# Determination of the biaxial strain in the (001) plane at which Rb4GeS4 (P-43m) attains a specified band gap

A value of the biaxial strain in the (001) plane is sought for which Rb4GeS4 (P-43m) has a band gap of 3.52 eV, within 0.01 eV. The band gap is calculated with HSE06@PBE using GPAW. Prior to these calculations, all structures were relaxed using PBEsol. The available settings are restricted to -4.5, -3, -1.5 and 0 %.

The first run, at 0 %, gives 3.36 eV. The first run was made at an extreme of the available settings, and the value obtained was too low. Only the settings on one side therefore remain, and -1.5 % is taken next. It gives 3.44 eV. On a straight line through the last two results the target lies near -3.0 %. This is approximated by -3 %, which gives 3.52 eV. The tolerance is met, and no further runs are needed. In all, three runs were made.

All runs are summarised in the following table, in chronological order.

| strain (%) | band gap (eV) |
|---|---|
| 0 | 3.36 |
| -1.5 | 3.44 |
| -3 | 3.52 |